Runs with PBE in CP2K were used to locate the biaxial strain in the (001) plane at which the minimum direct gap of BaSn2PbO6 (Amm2) equals 1.53 eV to within 0.01 eV. These runs start from structures that had already been relaxed with PBEsol. Runs are restricted to the following settings: -1, -0.5, 0, +0.5 and +1 %.

I started at 0 %, which gives 1.67 eV. The value is above the target. With a single point the direction is unknown, so I tried −0.5 % next, which gives 1.72 eV. A linear estimate from the last two points puts the target near +1.40 %. The closest setting that can be run is +1 %, and it gives 1.53 eV. The value is acceptably close to 1.53 eV, so no further runs are needed.